At which biaxial strain in the (100) plane does the mean nearest-neighbour distance of HfTi2N3 (I4/mmm) reach 2.110 Å, within 0.002 Å? We answer this with SevenNet-0 calculations in SevenNet 0.13.0. The settings available for the runs are -1.2, 0, +1.2 and +2.4 %, and no others.

The search opens with a run at +2.4 %, which gives 2.155 Å. The value so far is too high. Since stretching a crystal usually moves its atoms apart, we move to +1.2 %, which gives 2.141 Å.

The linear estimate from the last two runs puts the target near −1.5 %. We run at −1.2 %, the closest setting available, and get 2.110 Å. That result is close enough to the target of 2.110 Å, and we stop after three runs.